# Dependence of the volume per atom of TlBiTeSe (R3m) on the biaxial strain in the (0001) plane

At what biaxial strain in the (0001) plane does the volume per atom of TlBiTeSe (R3m) come to 30.99 Å³, within 0.04 Å³? To find out, calculations were run with PBEsol in VASP. Calculations are available only at the settings -3, -2, -1 and 0 %.

Starting at 0 %, the calculation produces 31.23 Å³. At this stage the value was too high. It is known that stretching a crystal usually gives it more volume. The search therefore turned to -2 %, and the result was 30.72 Å³. A straight line fitted to the previous two runs crosses the target at about -0.9 %. The next calculation uses the closest available setting, -1 %, and yields 30.98 Å³. The run at -1 % gives 30.98 Å³, which is close enough to 30.99 Å³. The search ends after three runs.